Search among crystals of 5 elements for a specified formation energy

For 13 crystals of 5 elements, the task is to find one whose formation energy equals −1.89 eV/atom within 0.10 eV/atom, by calculating the formation energy of single candidates in VASP with PBEsol.

The table below lists the volume per atom of the candidates, as determined in earlier calculations.

```
candidate	volume per atom (Å³)
YZr3HfAlN2 (P3m1)	17.4
Zr3Hf3S2N6O (Cm)	13.2
AlIn3B2Sb3P3 (P31m)	23.2
CdHg3Pb2Te4Se2 (Cm)	32.4
Y4AlGaIn4N10 (P2/m)	12.5
TiAl3CoNiRh2 (Amm2)	12.8
Ga12BiSb2As3P6 (P1)	22.9
Ga2In4Sb2AsP3 (Cm)	26.7
Si2Ge3SnPbC (Pm)	22.5
MgAg2GeTeS3 (Cc)	23.4
Zr2Hf2Si3GeO16 (P-4m2)	11.0
LiScNbAlO6 (Pm)	12.2
CsLuScAsC (P4mm)	30.2
```

The choice of candidates is guided by earlier results for crystals of 5 elements, in which a larger volume per atom mostly goes with a higher formation energy.

1. A first calculation for Zr2Hf2Si3GeO16 gave a formation energy of −3.14 eV/atom.
2. To bring the value up, the next pick had a larger volume per atom. It was YZr3HfAlN2, whose volume per atom was 17.4 Å³, and the result was −1.06 eV/atom.
3. A straight line through the last two results put the target at a volume per atom of about 14.8 Å³. Of the remaining candidates, Zr3Hf3S2N6O came nearest (13.2 Å³) and gave −1.89 eV/atom.

This crystal reproduces −1.89 eV/atom within the tolerance and is therefore the one that was looked for.